For Li2AuSb (F-43m), the strain along [111] under uniaxial stress is varied until the mean nearest-neighbour distance reaches 2.8540 Å within 0.0006 Å. Each run is a MACE-MPA-0 calculation in MACE. No values are stored for settings other than 0, +0.8, +1.6 and +2.4 %.

At 0 %, the starting run gives 2.8578 Å.
Starting from an end of the range produced a value that was too high, so all remaining candidates lie on one side. Next in line is +0.8 %, with a result of 2.8537 Å.
That result is close enough to 2.8540 Å, and the search stops after two runs.